Out of 13 elemental crystals, we want one whose elastic constant C44 comes to 20.9 GPa, with a tolerance of 2.0 GPa. The elastic constant C44 is computed with PBEsol in VASP, one candidate after another. Here are the volumes per atom of the candidates, all from earlier calculations.

```
candidate	structure	volume per atom (Å³)
Ti	P6/mmm	16.392
K	hcp	70.954
Sc	hcp	23.651
Mg	I4/mmm	22.474
S	P3_221	24.912
Rb	hcp	86.615
Sc	fcc	23.581
Cs	fcc	109.095
Au	P6_3/mmc	17.004
Pr	fcc	22.687
Mg	R-3m	22.531
Sn	P6/mmm	26.914
Mg	fcc	22.644
```

Among elemental crystals, a larger volume per atom mostly goes with a lower elastic constant C44, according to earlier results. That helps us decide which candidate to try.

The first candidate is K, and its elastic constant C44 comes out as 1.1 GPa. Too low. We pick Sn, whose volume per atom is smaller at 26.914 Å³, and obtain 20.6 GPa. That matches the target within the tolerance, and the search ends with this crystal.